Picking from crystals that contain boron the crystal closest to a target effective hole mass

Target: an effective hole mass of 1.11 mₑ, give or take 0.03 mₑ. Candidates: 11 crystals that contain boron. Method: SCAN in VASP, one crystal per run. Structure relaxation was done separately, with PBEsol. Known band gaps of the candidates, from earlier calculations:

| candidate | band gap (eV) |
|---|---|
| AlBAsN (R3m) | 0.550 |
| GaIn2BN4 (P3m1) | 0.661 |
| B5SbAs2P2 (I-4m2) | 0.545 |
| Al2InB3N6 (P3m1) | 0.926 |
| B2PN (P3m1) | 0.501 |
| Y2GaBN4 (P3m1) | 1.040 |
| AlBPN (Pmc2_1) | 0.981 |
| AlBN2 (Pmc2_1) | 4.557 |
| AlBP2 (Pmc2_1) | 0.614 |
| B2PN (R3m) | 0.411 |
| ScIn3B2N6 (Cm) | 0.707 |

For crystals that contain boron, earlier results point one way: a larger band gap mostly comes with a larger effective hole mass. The choice of candidate follows this. Starting with B2PN (P3m1), we get an effective hole mass of 0.31 mₑ. The value falls short. A larger band gap should help, so Y2GaBN4, at 1.040 eV. It gives 1.83 mₑ. On a straight line through the last two points, the target needs a band gap of roughly 0.785 eV. Nearest among those left: ScIn3B2N6, at 0.707 eV. It gives 0.36 mₑ. A linear estimate puts the required band gap at about 0.877 eV. Among the remaining crystals Al2InB3N6, at 0.926 eV, is nearest. Its result is 1.12 mₑ. That matches the target of 1.11 mₑ, so this crystal is the one, found after four runs.